Matching a set maximum atomic spin moment within a group of crystals of two elements

Search over 12 crystals of two elements for a maximum atomic spin moment of 0.75 μB within 0.07 μB. Method: LDA in SIESTA, one candidate per run. The crystal structures were relaxed beforehand with PBE. Earlier calculations give the density of states near the Fermi level of each candidate:

| candidate | structure | DOS within 0.2 eV of the Fermi level (states/eV per atom) |
|---|---|---|
| NiPt | R-3m | 1.64 |
| Ni3Pt | Cu3Au type | 1.76 |
| CoMo | P4/mmm | 0.92 |
| FePd3 | Cu3Au type | 0.87 |
| Co2Au | I4/mmm | 0.92 |
| Ni3Pt5 | Cmm2 | 1.82 |
| CoCu | Cmmm | 1.12 |
| Co2Rh | C2/m | 1.55 |
| NiPd5 | P-3m1 | 1.93 |
| Ni2Pt | C2/m | 1.75 |
| Fe2As | P4/nmm | 0.97 |
| Fe2O3 | R-3c | 0.90 |

For crystals of two elements, earlier results link a higher density of states near the Fermi level mostly to a smaller maximum atomic spin moment. The next candidate is picked accordingly.

Start with Ni2Pt: 0.67 μB.

Below the target, so a lower density of states near the Fermi level is needed: NiPt, at 1.64 states/eV per atom, gives 0.76 μB.

The result meets 0.75 μB within the tolerance, and this crystal is the one looked for.